Among 11 crystals that contain arsenic, I searched for one with a band gap within 0.1 eV of 1.8 eV, calculating the candidates one at a time with r2SCAN+rVV10 in VASP 6.6.1. Before the calculations, the crystal structures had been relaxed with r2SCAN. Below, each candidate is listed with its known mean atomic mass.

| candidate | structure | mean atomic mass (u) |
|---|---|---|
| In2B3As5 | Imm2 | 63.67 |
| Ta2Nb2AsP3 | Pmm2 | 89.44 |
| Sb2As2Te3Se3 | Pm | 101.31 |
| NiAs2 | Pnnm | 69.51 |
| In6SbAsP4 | C222 | 84.12 |
| GeAs2Te2S2 | Imm2 | 77.40 |
| Ga4As3P | P-43m | 66.83 |
| Ga2AsP | P3m1 | 61.34 |
| FeAs2 | Pnnm | 68.56 |
| AlGa2AsP2 | Imm2 | 50.55 |
| Ba4As3 | I-43d | 110.58 |

For crystals that contain arsenic, earlier results indicate that a higher mean atomic mass mostly goes with a smaller value of band gap, and I chose the candidates with this in mind.

1. For the first candidate, Sb2As2Te3Se3, the band gap is 0.0 eV.
2. Since the result is too low, the next candidate has a lower mean atomic mass. I chose AlGa2AsP2 (50.55 u), which gives 1.8 eV.

So this is the crystal that the search was meant to find, reached after two runs.